**Adjusting strain along [010] under uniaxial stress to reach a target volume per atom in Al2GaSb3 (Imm2)**

The question is at which strain along [010] under uniaxial stress the volume per atom of Al2GaSb3 (Imm2) reaches 28.934 Å³, within 0.020 Å³. Calculations with PBEsol in GPAW 26.7.0 are used to answer it. No settings other than 0, +0.75, +1.5 and +2.25 % could be computed in this series.

The series began at +1.5 %, with a result of 29.135 Å³. It is known that stretching a crystal usually gives it more volume. As the present value is too high, the search moved to +0.75 %, which gave 29.033 Å³.

A linear estimate from the last two results places the target near +0.02 %. The run at 0 %, the closest setting available, gave 28.929 Å³. The target is thus met within the tolerance, and the search concludes.

The runs described above are listed below in the order in which they were carried out.

```json
[
  {"strain (%)": 1.5, "volume per atom (Å³)": 29.135},
  {"strain (%)": 0.75, "volume per atom (Å³)": 29.033},
  {"strain (%)": 0, "volume per atom (Å³)": 28.929}
]
```